## Finding the share of Br replaced by I that gives Ca4SiBr4 (P-43m) its wanted density

This search asks at which share of Br replaced by I Ca4SiBr4 (P-43m) reaches a density of 2.91 g/cm³, within 0.02 g/cm³. GPAW with LDA supplies the values. The available runs use 0, 25, 50, 75 and 100 %, and nothing lies in between.

A first run at 100 % returns 3.23 g/cm³.

The search starts at the end of the available range, but the value there is too high. As a result, every remaining candidate lies on one side, and 50 % comes next. It yields 3.08 g/cm³.

The direction is right, the step too small. At 0 %, further along, we obtain 2.84 g/cm³.

Drawing a straight line through the last two results, we expect the target at about 15 %. The closest setting we can use is 25 %, which yields 2.92 g/cm³.

The search ends here, since the result matches 2.91 g/cm³ within the tolerance.

We now gather the runs described so far into one table, keeping the order in which they are carried out.

| share replaced (%) | density (g/cm³) |
|---|---|
| 100 | 3.23 |
| 50 | 3.08 |
| 0 | 2.84 |
| 25 | 2.92 |